From 13 crystals that contain tungsten, a crystal with a shortest interatomic distance of 2.10 Å, within 0.03 Å, was sought. Each candidate was calculated individually with PBE in the unnamed code. For all candidates, the mean atomic mass had been determined previously. The values are listed below.

| candidate | structure | mean atomic mass (u) |
|---|---|---|
| WO3 | P4/nmm | 57.96 |
| WSi2 | Fddd | 80.00 |
| WGe | rock salt | 128.24 |
| WSi2 | I4/mmm | 80.00 |
| WGe2 | Fm-3m | 109.70 |
| W2N | P-3m1 | 127.23 |
| WO3 | P6/mmm | 57.96 |
| WC | P-6m2 | 97.93 |
| W3N4 | Pm-3m | 86.79 |
| WSe2 | Fm-3m | 113.93 |
| WTe2 | P4_2/mnm | 146.35 |
| WSe2 | rutile | 113.93 |
| WTe2 | Fm-3m | 146.35 |

Among crystals that contain tungsten, earlier results showed that the shortest interatomic distance was mostly larger where the mean atomic mass was higher, and candidates were chosen accordingly.

1. The initial candidate, WO3 (P4/nmm), gave a shortest interatomic distance of 1.75 Å.
2. Since the value fell short of the target, the next candidate had a higher mean atomic mass. This was W3N4 (86.79 u), which gave 2.11 Å.

With this result, the crystal that was looked for had been found.